### Searching crystals of space group P-4m2 for a target effective electron mass

Target: an effective electron mass of 0.16 mₑ ± 0.02 mₑ, sought among 12 crystals of space group P-4m2. Each candidate is a separate PBEsol calculation in VASP 6.6.1.

The candidates and their minimum direct gaps, as obtained in earlier calculations, are as follows:

```
candidate,minimum direct gap (eV)
GaIn5P6,0.6
Al3AsP2,1.3
Zr2GeSnO8,1.0
MgCd3S4,1.5
Zn4TeS3,1.1
RbCaInP2,0.9
Cs2Pb2I3Cl3,1.5
Al3AuAs2Se2,0.4
Zr3HfO8,4.1
HfSnS4,1.1
CsMgAgSe2,0.6
RbMgInP2,1.0
```

Earlier work on crystals of space group P-4m2 suggests that their minimum direct gaps and effective electron masses mostly rise together, a larger minimum direct gap going with a larger effective electron mass. That guided the selection here. First candidate: Zr3HfO8, 0.81 mₑ. Too high. Moving to a smaller minimum direct gap, the search takes Zn4TeS3, at 1.1 eV, which returns 0.14 mₑ. The result lies within the tolerance, which makes this the crystal being looked for.